The aim is to find the biaxial strain in the (001) plane that brings the band gap of AlGa2As2P (I-4m2) to 1.67 eV, to within 0.02 eV. Each run is a calculation with r2SCAN in GPAW 26.7.0. Calculations are available only at 0, +1, +2 and +3 %.

At 0 %, the first calculation gives 1.81 eV. The search began at the end of the range of settings, where the result came out too high. This leaves settings on one side only. With +2 % the calculation gives 1.49 eV. By a linear estimate from the last two runs, the target lies at about +0.9 %. The closest setting that can be used is +1 %, and it gives 1.66 eV. That is close enough to the target of 1.67 eV, and the search stops here.